This section describes a search over 14 crystals of space group I4mm. The target is a mean nearest-neighbour distance of 2.3513 Å, with a tolerance of 0.0200 Å, and each mean nearest-neighbour distance is computed with MACE-MPA-0 in MACE 0.3.16, one candidate at a time.

The table below lists the mean atomic mass of each candidate, which is already known.

```
candidate     mean atomic mass (u)
HfTiMoN3                        61
Ba3ZrHfO7                       66
Ba3HfTiO7                       63
LaSmCuO4                        60
TiAl2Co2                        44
LaMgScO4                        39
BaCa2PbBiSbS                   112
BaTiTeO2                        69
ZrTi3NbN5                       40
TiNbVN3                         39
Sr2CaTi2O7                      35
CoNiMoSi6                       42
CaRuPbO4                        59
TaNbVC3                         60
```

For crystals of space group I4mm, earlier calculations show that the mean nearest-neighbour distance is mostly larger where the mean atomic mass is higher. We made use of this trend when choosing candidates.

Our first candidate, BaCa2PbBiSbS, gives a mean nearest-neighbour distance of 2.9687 Å. Since the value is too high, the next choice is Ba3HfTiO7, with a lower mean atomic mass of 63 u. Its result is 2.2221 Å. A linear estimate from the last two results gives a mean atomic mass of about 71 u. The closest remaining candidate is BaTiTeO2, at 69 u. It gives 2.3551 Å. This is within the tolerance of the target value, so this crystal is the one we wanted and no further candidates need to be checked.